Crystals of three elements: search by elastic constant C33

Among 14 crystals of three elements, one with an elastic constant C33 of 389 GPa (tolerance 20 GPa) is wanted. Candidates are calculated singly with SevenNet-0 in SevenNet. The mean nearest-neighbour distance of each candidate is known from earlier calculations:

| candidate | structure | mean nearest-neighbour distance (Å) |
|---|---|---|
| Sr3LaSi8 | R32 | 2.66 |
| CrMoC2 | P-3m1 | 2.12 |
| TaNb3N4 | P-6m2 | 2.21 |
| Zr6Ga2Ag | P-62m | 2.91 |
| YTaO4 | I4_1md | 2.02 |
| Sc3AlN4 | R-3m | 2.19 |
| SrPt6B2 | P6/mmm | 2.27 |
| KIF2 | R-3m | 2.23 |
| VWN2 | P-3m1 | 2.12 |
| Zn2PdPt | P4/mmm | 2.66 |
| NaCuHg | P-6m2 | 2.87 |
| Fe8CoNi3 | P-3m1 | 2.39 |
| CoNiRh | P3m1 | 2.51 |
| NiPtGe3 | P3m1 | 2.50 |

In earlier results for crystals of three elements, the elastic constant C33 is mostly lower where the mean nearest-neighbour distance is larger. The search relies on this within these crystals. For SrPt6B2, the first candidate, the calculated elastic constant C33 is 302 GPa. The value falls short. VWN2, with a smaller mean nearest-neighbour distance of 2.12 Å, is tried next and gives 698 GPa. From a linear estimate, the target lies at a mean nearest-neighbour distance of about 2.24 Å. Among the candidates left, KIF2 is closest with 2.23 Å, giving 100 GPa. Joining the last two results by a straight line gives a mean nearest-neighbour distance of about 2.18 Å. Sc3AlN4, with 2.19 Å, is nearest among those left and yields 397 GPa. Sc3AlN4 gives 397 GPa, which meets the target of 389 GPa. In total this needed four runs.